**Looking among crystals of three elements for a given longitudinal speed of sound**

We want to find, among 12 crystals of three elements, a crystal whose longitudinal speed of sound is 5.963 km/s, allowing 0.200 km/s. The longitudinal speed of sound is calculated for one candidate after another with MACE-MPA-0 in MACE 0.3.16.

The following table lists the volume per atom for each candidate, taken from earlier calculations.

```
candidate   structure  volume per atom (Å³)
Co3Ni2Si10     I4/mmm                  13.1
InAgSn2         P-6m2                  27.1
SnSiO4           Pnc2                  10.2
Mg4ZnO5          Immm                   9.7
Pt2SiGe          P4mm                  15.3
FeNiPt2          Pmmm                  13.7
CoCuRu           P3m1                  12.5
TaBO4        I4_1/amd                   9.0
BiSb6As           R3m                  31.9
GeSnS2         P4/mmm                  22.7
Ni2SeS           R-3m                  14.3
Hf2Ta3N5         Amm2                  11.2
```

In earlier results for crystals of three elements, the volume per atom and the longitudinal speed of sound mostly move in opposite directions: a larger volume per atom tends to come with a lower longitudinal speed of sound. This informs which candidate we take. Our first choice is BiSb6As. The result is 2.745 km/s. We are below the target, so we move to a smaller volume per atom and take Pt2SiGe (15.3 Å³). The result is 4.392 km/s. The result falls short of the target. Next comes TaBO4, with a smaller volume per atom of 9.0 Å³, and it gives 7.727 km/s. Treating the last two results as lying on a straight line, we expect the target near a volume per atom of 12.3 Å³. We take CoCuRu, whose volume per atom of 12.5 Å³ is closest, and get 5.641 km/s. If we draw a straight line through the last two results, the target falls at a volume per atom of roughly 12.0 Å³. The closest candidate left is Hf2Ta3N5, at 11.2 Å³, which yields 6.124 km/s. That matches the target of 5.963 km/s, so this crystal is the one sought.